The goal is a volume per atom of 14.41 Å³, within 0.20 Å³, among 9 crystals that contain fluorine. We calculate candidates one by one with PBE+D4 in VASP 6.6.1. For each candidate we already know the mean atomic mass, as listed below.

| candidate | structure | mean atomic mass (u) |
|---|---|---|
| ScF3 | ReO3 type | 25.49 |
| CdF2 | fluorite | 50.14 |
| RbCdF3 | cubic perovskite | 50.97 |
| KMgF3 | cubic perovskite | 24.08 |
| NaF | rock salt | 20.99 |
| GaF | CsCl type | 44.36 |
| BaF2 | fluorite | 58.44 |
| PbF2 | fluorite | 81.73 |
| CaF2 | fluorite | 26.02 |

Earlier results for crystals that contain fluorine show that those with a higher mean atomic mass mostly have a larger volume per atom. We use this to guide the choice.

The first candidate is ScF3, and its volume per atom comes out as 16.65 Å³. Too high, so we pick NaF, with a lower mean atomic mass of 20.99 u, and get 12.74 Å³. The value falls short, and KMgF3 (mean atomic mass 24.08 u, which is higher) comes next, giving 13.04 Å³. No untried candidate lies in the range the search now points to. The results and the search rule call for a mean atomic mass between 24.08 u and 25.49 u. The closest we get is 13.04 Å³, for KMgF3, so the search ends without a match.